## Finding the pressure at which NbSiC2 (P6_3mc) reaches a target lattice parameter a

We determine at what pressure the lattice parameter a of NbSiC2 (P6_3mc) comes to 3.15 Å within a tolerance of 0.01 Å. The calculations are carried out with PBE in GPAW 26.7.0. Within the present set of calculations, the setting can take only the values 0, 4, 8, 12 and 16 GPa, and values in between are not accessible.

We begin at 0 GPa, where the calculation yields 3.22 Å.

As the current result is too high and pressure usually shortens the lattice parameters, the search continues on the side this indicates, with 8 GPa. That run gives 3.18 Å.

Moving on in the same direction, as the last step did not go far enough, we calculate at 16 GPa and obtain 3.15 Å.

This lies within the tolerance around the target of 3.15 Å, so the search ends here after three runs.